# Mean nearest-neighbour distance of RuPbP2 (R3m) as a function of pressure

The task is to determine the pressure at which the mean nearest-neighbour distance of RuPbP2 (R3m) reaches 2.3010 Å, within 0.0020 Å. This is addressed by calculations with PBEsol in GPAW 26.7.0. Only the following settings can be evaluated: 0, 2, 4, 6 and 8 GPa.

At 2 GPa, the initial run gives 2.3285 Å. At this stage the result is too high. It is known that pressure usually brings the atoms closer together. The search therefore moves to 4 GPa, where the value is 2.3180 Å. Using a linear estimate from the last two runs, the target lies at about 7.2 GPa. The nearest available setting, 8 GPa, gives 2.3009 Å. This meets the tolerance, and the search is complete after three runs.